Tuning the band gap of GaInO3 (Cm) by biaxial strain in the (100) plane

At which biaxial strain in the (100) plane does the band gap of GaInO3 (Cm) come to 0.980 eV, within 0.010 eV? The question is addressed by calculations with PBE, carried out in VASP 6.6.1. Because the runs were restricted to -3, -1.5, 0, +1.5 and +3 %, intermediate settings are not considered here.

At 0 %, the initial calculation yields 1.048 eV. Because the value exceeds the target and one run gives no direction, the next calculation is made at -1.5 %, with the result 1.129 eV.

Drawing a straight line through the two most recent results puts the target near +1.3 %. The closest setting that can be used, +1.5 %, yields 0.978 eV. The result is close enough to the target value of 0.980 eV, so the search ends after three runs.